Search over thickness of a film with (0001) faces for Ti2O3 (R-3c). Goal: mean nearest-neighbour distance 1.919 Å ± 0.004 Å. Each run uses PBEsol+D3(BJ) in the unnamed plane-wave code. The available settings are limited to 4.6, 6.9, 9.2 and 11.5 Å.

First run, at 4.6 Å: 1.861 Å. The first run used the setting at one end of the range, and its value came out too low. That leaves only the settings on one side, so 9.2 Å is tried next. It gives 1.918 Å. This is within tolerance. The search ends.